At which biaxial strain in the (0001) plane does the mean nearest-neighbour distance of PbTe (NiAs type) reach 3.275 Å, within 0.002 Å? We answer this with PBE calculations in CP2K. Keep in mind that runs can be done at -4.5, -3, -1.5 and 0 % and nowhere in between.

Start with 0 %: the result is 3.308 Å. Because stretching a crystal usually moves its atoms apart, a value that is too high points to -1.5 %. That run gives 3.291 Å.

From the last two runs, a linear estimate puts the target at about -2.9 %. At -3 %, the nearest available setting, the result is 3.276 Å. This is within the tolerance, so the search stops here.